Searching among crystals that contain vanadium for a given volume per atom

In this exercise we look among 11 crystals that contain vanadium for one with a volume per atom of 13.30 Å³, within 0.10 Å³. The volume per atom is calculated for one candidate at a time with SCAN in VASP 6.6.1.

The following table shows the known mean atomic mass of all candidates.

| candidate | structure | mean atomic mass (u) |
|---|---|---|
| V2N | rutile | 38.63 |
| TiVC | P4/nmm | 36.94 |
| Nb5VN6 | P-6 | 49.96 |
| NbVO4 | P-4m2 | 34.64 |
| ZrV2 | cubic Laves | 64.37 |
| TiVSi2 | Pmmm | 38.74 |
| VAuO3 | R-3 | 59.18 |
| V4CN3 | Pm-3m | 32.23 |
| VS | NiAs type | 41.50 |
| TaVO5 | Pmn2_1 | 44.56 |
| ScV2BrN2 | P-6m2 | 42.46 |

Among crystals that contain vanadium, earlier results show that the volume per atom is mostly larger when the mean atomic mass is higher, which gives us a sensible order in which to test the candidates. We start with TiVSi2, whose volume per atom comes out as 13.69 Å³. Because the value is above the target, we look for a lower mean atomic mass and take V4CN3 (32.23 u). Its result is 8.68 Å³. Too low. A crystal with a higher mean atomic mass should bring us closer, so we try V2N with 38.63 u, which gives 10.55 Å³. The results collected so far, read together with the rule behind the search, place the mean atomic mass of the wanted crystal between 38.63 u and 38.74 u. Since no candidate that remains untried has a mean atomic mass in that interval, the search stops here. The nearest value came from TiVSi2, which gave 13.69 Å³.